Aim of this experiment: find, among 11 crystals of two elements, one with an elastic constant C12 of 32.3 GPa (tolerance 4.0 GPa). Method: PET-MAD-S 1.6 in UPET 0.3.1, one candidate after the other.

Previous calculations provide the mean nearest-neighbour distance of all candidates, and we summarise them in the table that follows.

| candidate | structure | mean nearest-neighbour distance (Å) |
|---|---|---|
| KI | CsCl type | 3.71 |
| RhMo3 | Pm-3n | 2.55 |
| GaBi | P4/mmm | 3.29 |
| GeTe | R3m | 2.83 |
| Si11Sn | P3m1 | 2.38 |
| Th3Al2 | P4/mbm | 3.00 |
| Li3Mg | Fm-3m | 3.01 |
| AgBr | zinc blende | 2.71 |
| AuGe2 | fluorite | 2.71 |
| ZnO | P4_2/mnm | 1.94 |
| TaSi | I4_1md | 2.58 |

To guide the choice, we rely on a trend seen in earlier results for crystals of two elements: where the mean nearest-neighbour distance is larger, the elastic constant C12 is mostly lower.

For Li3Mg, the first candidate, the elastic constant C12 is 15.7 GPa. That is too low, so a crystal with a smaller mean nearest-neighbour distance is next: GeTe, with a mean nearest-neighbour distance of 2.83 Å. It gives 14.9 GPa. Contrary to the rule of thumb, GeTe took us further from the target. The mean nearest-neighbour distance evidently does not decide everything, and the search goes on. Since we are below the target, we move to a smaller mean nearest-neighbour distance. AgBr, at 2.71 Å, gives 31.6 GPa. This value matches the target of 32.3 GPa, so the crystal is the one sought, and we stop here.